### Finding the strain along [100] under uniaxial stress at which Cu3AuGe4 (P2/m) reaches a target mean nearest-neighbour distance

At which strain along [100] under uniaxial stress the mean nearest-neighbour distance of Cu3AuGe4 (P2/m) comes to 2.5260 Å, within 0.0020 Å, is settled here by calculations with PET-OMat-S in UPET. Within this work, runs are possible at -3, -1.5, 0, +1.5 and +3 % and at no other settings.

With +3 % as the first setting, the result is 2.5363 Å.

It is known that stretching a crystal usually moves its atoms apart. With the present value too high, the next run therefore uses 0 %, which yields 2.5258 Å.

This is within the tolerance, so the search ends here.